**The mean nearest-neighbour distance of CdBr2 (R-3m) as a function of biaxial strain in the (0001) plane**

We searched for the biaxial strain in the (0001) plane that brings the mean nearest-neighbour distance of CdBr2 (R-3m) to 2.7906 Å within 0.0010 Å, calculating each setting with rev-vdW-DF2 in Quantum ESPRESSO. Calculations are available only at -1.2, 0, +1.2 and +2.4 %, so the answer is limited to these settings.

We started at 0 %, which gives 2.8006 Å.
The value so far is too high, and since stretching a crystal usually moves its atoms apart, the next run moved to -1.2 %, which gave 2.7912 Å.
With this the target of 2.7906 Å is met within the tolerance, and the search is complete.